# Screening crystals of space group C2/m that contain ruthenium for a target net spin moment per atom

Which of 8 crystals of space group C2/m that contain ruthenium has a net spin moment per atom of 0.7 μB (tolerance 0.1 μB)? Candidates are evaluated sequentially with PBE in the unnamed plane-wave code. Previously calculated densities of states near the Fermi level for all candidates are as follows.

| candidate | DOS within 0.2 eV of the Fermi level (states/eV per atom) |
|---|---|
| HfRuPb2O6 | 0.310 |
| Cr2AuRuO4 | 0.503 |
| Sr2HfRuO6 | 0.285 |
| Na2CoRuO4 | 0.574 |
| CoNi2Ru | 1.490 |
| HfRuSn2O6 | 0.349 |
| Ca2HfRuO6 | 0.324 |
| KHf2RuO6 | 0.398 |

The selection is guided by earlier results for crystals of space group C2/m that contain ruthenium: in these, density of states near the Fermi level and net spin moment per atom mostly increase together. The search starts with KHf2RuO6: 0.1 μB. The result is too low. Next is a crystal with a higher density of states near the Fermi level: CoNi2Ru, with 1.490 states/eV per atom. It gives 0.7 μB. With this result, the crystal matching the target of 0.7 μB is found.